One candidate at a time, rev-vdW-DF2 calculations in VASP are used to find which of 12 crystals that contain silver reaches a Fermi velocity of 6.262 ×10⁵ m/s, to within 0.400 ×10⁵ m/s. From earlier calculations, the mean nearest-neighbour distance is available for every candidate. These values are tabulated below.

```json
[
  {"candidate": "InAgAu2", "structure": "Pmm2", "mean nearest-neighbour distance (Å)": 2.902},
  {"candidate": "GaAgO2", "structure": "P4/mmm", "mean nearest-neighbour distance (Å)": 2.077},
  {"candidate": "Nb2AgRu", "structure": "P4/mmm", "mean nearest-neighbour distance (Å)": 2.762},
  {"candidate": "InAgSi", "structure": "I4mm", "mean nearest-neighbour distance (Å)": 2.872},
  {"candidate": "Cu2AgAu", "structure": "I4/mmm", "mean nearest-neighbour distance (Å)": 2.695},
  {"candidate": "In2CuAg", "structure": "P4mm", "mean nearest-neighbour distance (Å)": 2.807},
  {"candidate": "MgAg", "structure": "CsCl type", "mean nearest-neighbour distance (Å)": 2.858},
  {"candidate": "TiCuAg2", "structure": "P3m1", "mean nearest-neighbour distance (Å)": 2.732},
  {"candidate": "GaAgTeSe", "structure": "Cm", "mean nearest-neighbour distance (Å)": 2.680},
  {"candidate": "GaAgO2", "structure": "R3m", "mean nearest-neighbour distance (Å)": 1.949},
  {"candidate": "AgPNCl", "structure": "R3m", "mean nearest-neighbour distance (Å)": 2.292},
  {"candidate": "GaInAgPt", "structure": "F-43m", "mean nearest-neighbour distance (Å)": 2.856}
]
```

The selection was guided by earlier results for crystals that contain silver, according to which those with a larger mean nearest-neighbour distance mostly have a higher Fermi velocity.

Starting with AgPNCl, a Fermi velocity of 3.820 ×10⁵ m/s is obtained.

Too low. Next is Cu2AgAu, whose mean nearest-neighbour distance is larger (2.695 Å). Result: 11.097 ×10⁵ m/s.

The value exceeds the target. A smaller mean nearest-neighbour distance is chosen, that of GaAgTeSe (2.680 Å), giving 6.331 ×10⁵ m/s.

This crystal is the one sought, and the search ends here.